Screening crystals of space group R-3 by minimum direct gap: a guide for beginners

Our question is which of 13 crystals of space group R-3 has a minimum direct gap of 3.1 eV, allowing a tolerance of 0.1 eV. We calculate the minimum direct gap with PBEsol in the unnamed code, one candidate after another. We can draw on earlier calculations here, since they give the formation energy of every candidate. The table that follows summarizes them.

```
candidate  formation energy (eV/atom)
La2MgGeO6                       −2.93
Sr3TeO6                         −2.40
CaTiO3                          −3.21
RbBiF6                          −2.22
ZnSnF6                          −2.43
GePbB2O6                        −2.01
La2SnPbO6                       −2.42
Li2NbVO6                        −2.42
TiZnO3                          −2.46
Y2CdSiO6                        −2.82
CdSiO3                          −2.09
MgHfSe3                         −1.23
La2ZnSiO6                       −2.95
```

Earlier results for crystals of space group R-3 show that those with a higher formation energy mostly have a smaller minimum direct gap, and we can use this to guide our choice.

A first calculation for CdSiO3 gives 2.6 eV. To bring the value up toward the target, we pick a crystal with a lower formation energy, namely Sr3TeO6 with −2.40 eV/atom. It yields 3.7 eV. Estimate by straight line: formation energy ≈ −2.23 eV/atom. Next RbBiF6 (−2.22 eV/atom): 3.1 eV. The calculation for RbBiF6 gives 3.1 eV, which meets the target of 3.1 eV. The search took three runs.